The question is at which share of In replaced by Al the density of Ga2In3P5 (I-4m2) reaches 2.88 g/cm³, within 0.07 g/cm³. We answer it with GFN1-xTB calculations in tblite 0.8.0. For this question, the choice is limited to 0, 33.3, 66.7 and 100 %, since those are the only settings at which runs are possible.

The first run, at 33.3 %, gives 3.89 g/cm³. Too high. One run is not enough to know which way to go, so the next run is at 66.7 %. It gives 3.40 g/cm³. Since the last step moved toward the target without reaching it, we go further, to 100 %, and obtain 2.86 g/cm³. This is acceptably close to the target of 2.88 g/cm³, so the search is complete.